At which biaxial strain in the (001) plane does the mean nearest-neighbour distance of PbCO3 (Pnma) reach 1.5608 Å, give or take 0.0006 Å? Calculations with MACE-MPA-0 in MACE can answer that. Runs are possible at -1, 0, +1 and +2 %, and at no other settings.

The first run, at 0 %, gives 1.5654 Å.

That is too high, and a single run does not show which way to go, so the next run is at −1 %. It gives 1.5690 Å.

Drawing a straight line through the last two results puts the target near +1.3 %. We take +1 %, the closest setting on offer, and get 1.5610 Å.

That is close enough, and the search ends.